**Finding the strain along [100] under uniaxial stress that gives WMo2Si6 (C222) a desired volume per atom**

Suppose we need the volume per atom of WMo2Si6 (C222) to be 13.09 Å³, within 0.02 Å³. Calculations with PET-MAD-S 1.6 in UPET tell us which strain along [100] under uniaxial stress achieves this. Calculations are available only at the following settings: -2, -1, 0, +1 and +2 %.

The search opens with a run at 0 %, which gives 13.26 Å³. The value so far is too high. Since stretching a crystal usually gives it more volume, the next setting to try is -1 %, which gives 13.18 Å³. A linear estimate from the last two points puts the target near -2.1 %, so we run at -2 %, the closest setting, and obtain 13.09 Å³. With that, the target is met within the tolerance, and the search ends.